Crystals of space group Cm screened for a target transverse speed of sound

We look for a crystal with a transverse speed of sound of 2.63 km/s, within 0.03 km/s, among 9 crystals of space group Cm. Candidates are calculated one at a time with GFN1-xTB, using tblite 0.8.0.

For each candidate, the volume per atom has been calculated before. These values are collected in the table below.

| candidate | volume per atom (Å³) |
|---|---|
| SiGe9Sn2 | 25.2 |
| In6SbAsP4 | 27.8 |
| Ga4SbAsP2 | 24.3 |
| Ga6SbAsP4 | 23.7 |
| AlGa2In3P6 | 23.9 |
| Al6SbAsP4 | 21.8 |
| Al3As2P | 21.5 |
| Al7SbAs2P4 | 21.8 |
| Al3Ga5As4P4 | 22.5 |

In earlier results for crystals of space group Cm, the volume per atom and the transverse speed of sound mostly move in opposite directions, so that a larger volume per atom tends to mean a lower transverse speed of sound. The candidates are picked with this in mind. First, Ga6SbAsP4 is calculated, giving 2.80 km/s. Since the value is too high, the next choice is Ga4SbAsP2, with a larger volume per atom of 24.3 Å³. The result is 2.62 km/s. This is the crystal the search was looking for.